We searched among 11 crystals that contain indium for one with an effective electron mass of 0.13 mₑ, within 0.01 mₑ, calculating the effective electron mass of one candidate at a time with LDA in SIESTA.

Earlier calculations had given the band gap for every candidate. These values are collected in the following table.

| candidate | structure | band gap (eV) |
|---|---|---|
| Sc2AlInN4 | P3m1 | 1.96 |
| GaInSeS | Cm | 0.87 |
| ScIn3N4 | P3m1 | 0.75 |
| YIn5N6 | P-3m1 | 0.56 |
| AlGaIn2As2P2 | P1 | 0.60 |
| Sc3Al2InN6 | P3m1 | 1.91 |
| Al3InSbAs3 | Cm | 0.72 |
| InBN2 | R3m | 1.07 |
| Sc2AlInN4 | P-4m2 | 1.91 |
| ScInN2 | R-3m | 1.82 |
| YInGe2O7 | C2 | 2.82 |

For crystals that contain indium, earlier results indicated that a larger band gap mostly went with a larger effective electron mass. We used this to choose among the candidates.

Starting with Sc2AlInN4 (P-4m2), we found an effective electron mass of 0.34 mₑ. Being too high, the result led to the choice of InBN2, a crystal with a smaller band gap of 1.07 eV, which yielded 0.21 mₑ. Since the last result was too high, a candidate with a smaller band gap was taken. For Al3InSbAs3 (0.72 eV), 0.09 mₑ was obtained. Drawing a straight line through the last two results, we estimated that the target lay at a band gap of about 0.84 eV. The closest remaining candidate was GaInSeS (0.87 eV), which gave 0.20 mₑ. From the last two results, a linear estimate gave a band gap of about 0.77 eV. Of those not yet calculated, ScIn3N4 was nearest at 0.75 eV. It gave 0.13 mₑ. With the value inside the tolerance around the target of 0.13 mₑ, this crystal was the answer, found after five runs.